**Mean nearest-neighbour distance of Ga2CdAs2 (Cmmm) as a function of pressure**

The workflow varies the pressure for Ga2CdAs2 (Cmmm). It stops when the calculated mean nearest-neighbour distance is within 0.0030 Å of 2.6042 Å. All runs use PBE+D3(BJ) in CP2K. Only the settings 0, 2, 4 and 6 GPa are available for runs.

The first run is at 0 GPa. It gives 2.6648 Å.

The value so far is too high. Since pressure usually brings the atoms closer together, the next setting is taken from the side this points to. That setting is 4 GPa. It gives 2.6249 Å.

The linear estimate through the two latest points is 6.1 GPa. Rounded to an available setting, this is 6 GPa. The calculation there gives 2.6025 Å.

The target of 2.6042 Å is reached within the tolerance. The search stops after three runs.

Each run of the workflow has one row in the table below. The rows keep the order of the runs.

\begin{tabular}{lr}
\hline
pressure (GPa) & mean nearest-neighbour distance (Å) \\
\hline
0 & 2.6648 \\
4 & 2.6249 \\
6 & 2.6025 \\
\hline
\end{tabular}